Which of 16 crystals that contain scandium has a band gap of 4.437 eV, within 0.200 eV? To answer this, r2SCAN calculations are run in GPAW 26.7.0 on one candidate after another. The geometries were taken from an earlier relaxation with PBE. The known values of the mean atomic mass for the candidates are collected in the following table.

```
candidate	structure	mean atomic mass (u)
ScNi5	P6/mmm	56.40
ScAlGa2N4	P3m1	33.43
RbScNiN2	P-4m2	43.43
ScSb	P6_3/mmc	83.36
ScNbSi2	Pmn2_1	48.51
LuSc2AlO6	R3	38.79
ScAlInBiO6	R3	49.17
ScAs	rock salt	59.94
YSc2AlGaInN6	C2	39.53
ScAlGa2O6	R-3	30.74
YScAl2O6	P-3m1	28.38
Na2ScTe2F	Cmmm	60.86
ScSb	rock salt	83.36
CaSc2ZrO6	R3	31.72
ScPO4	I4_1/amd	23.32
ScGe	Cmcm	58.79
```

The choice was guided by a trend seen in earlier results for crystals that contain scandium, namely that a higher mean atomic mass mostly comes with a smaller band gap.

1. The search begins with ScPO4, for which the calculation gives 5.054 eV.
2. With the result too high, YScAl2O6 is chosen next for its higher mean atomic mass of 28.38 u. It gives 4.546 eV.

This crystal is therefore the one that was sought, found after two runs.